## Biaxial strain in the (001) plane needed for a given mean nearest-neighbour distance in Ba2SrSn3O9 (P4/mmm)

Calculations with PBEsol, run in VASP, were used to find the biaxial strain in the (001) plane that brings the mean nearest-neighbour distance of Ba2SrSn3O9 (P4/mmm) to 2.1772 Å, allowing a deviation of 0.0030 Å. Calculations for this entry are available only at -3, -1.5, 0, +1.5 and +3 %.

Starting at 0 %, the calculation gives 2.2156 Å. Given that stretching a crystal usually moves its atoms apart, a result that is too high calls for a move toward -1.5 %. The run there gives 2.1981 Å. A linear estimate from the last two results puts the target near -3.3 %, so the next run is at -3 %, the closest setting available, and gives 2.1757 Å. With this the result falls inside the tolerance, so no further runs are needed.